Tuning the density of Sc2ZrHf5N2 (Amm2) by biaxial strain in the (100) plane

The density of Sc2ZrHf5N2 (Amm2) should come to 9.81 g/cm³, within 0.01 g/cm³. I search over the biaxial strain in the (100) plane, with PBE in CP2K. My choice is limited to -2.25, -1.5, -0.75 and 0 %.

I start at -1.5 %. It gives 10.00 g/cm³. The value so far is too high. Since stretching a crystal usually lowers its density, I moved to -0.75 %, which gave 9.90 g/cm³. The last two points, joined by a straight line, put the target near -0.07 %. Closest available: 0 %. It gives 9.81 g/cm³. That is within the tolerance, so I stop here.